## Setting the volume per atom of AlAsO4 (I-4) through the share of As replaced by P

We search for the share of As replaced by P that brings the volume per atom of AlAsO4 (I-4) to 16.6 Å³ ± 0.1 Å³. All runs use MACE-MPA-0+D3(BJ) in MACE 0.3.16. Calculations can be done at 0, 25, 50, 75 and 100 % only.

The first run, at 100 %, gives 15.4 Å³.

The first run was at an end of the available range, and the result came out too low. This leaves settings on one side only. The next choice is 75 %, which gives 15.6 Å³.

That moved toward the target but fell short. At 50 %, further on, the result is 15.9 Å³.

The step helped but was not enough. A run further on, at 0 %, gives 16.6 Å³.

This value is within the tolerance of the target. The search took four runs in total.